I searched for the strain along [110] under uniaxial stress at which the density of RuSi (CsCl type) is 8.78 g/cm³, give or take 0.01 g/cm³, using PET-MAD-S 1.6 in UPET 0.3.1. For the setting itself, the options are limited to -3, -2, -1 and 0 %.

The run at −2 % came first, with 8.74 g/cm³. With the current value too low, and given that stretching a crystal usually lowers its density, the sensible next step was −3 %. It produced 8.78 g/cm³. That was close enough, so the search ended after two runs.